### Identifying a crystal with a target mean nearest-neighbour distance among crystals that contain antimony

The task was to identify which of 15 crystals that contain antimony has a mean nearest-neighbour distance of 2.0881 Å within 0.0300 Å. The mean nearest-neighbour distance was computed successively for individual candidates with PET-OMat-S in UPET 0.3.1. The following table gives the known mean atomic mass of each candidate.

| candidate | mean atomic mass (u) |
|---|---|
| AlGa6In5Sb9As3 (Cm) | 97.50 |
| Sb3N5 (Imm2) | 54.41 |
| Ga3SbTe5Se (Cm) | 104.79 |
| Ga5Sb2As2P (R3m) | 77.30 |
| InGeSbSe4 (I-4m2) | 89.30 |
| ScNiSb (half-Heusler) | 75.14 |
| Ga3In2Sb3As2 (Cm) | 95.39 |
| AlGaTl4Sb6 (Pm) | 137.07 |
| Li8V2SbAsO12 (C2) | 22.75 |
| PbSb2O6 (P-31m) | 60.75 |
| Zn3GaNi3Sb (Amm2) | 70.46 |
| Li4Ag2BiSb (P-4m2) | 71.78 |
| In4Sb3N (P-43m) | 104.82 |
| GaInSbAs (Pm) | 95.31 |
| Ga2InSb2N (P3m1) | 85.30 |

Among crystals that contain antimony, a higher mean atomic mass has mostly been found together with a larger mean nearest-neighbour distance in earlier results, and the selection of candidates was guided accordingly.

The first candidate, Ga3SbTe5Se, gives a mean nearest-neighbour distance of 2.6936 Å.

With the value above the target, the search moved to Sb3N5, a crystal with a lower mean atomic mass (54.41 u), which gives 2.0448 Å.

Fitting a straight line to the last two points, the target corresponds to a mean atomic mass near 57.77 u. PbSb2O6, at 60.75 u, is the nearest candidate left and yields 2.0891 Å.

With the tolerance met, this crystal is identified as the one sought.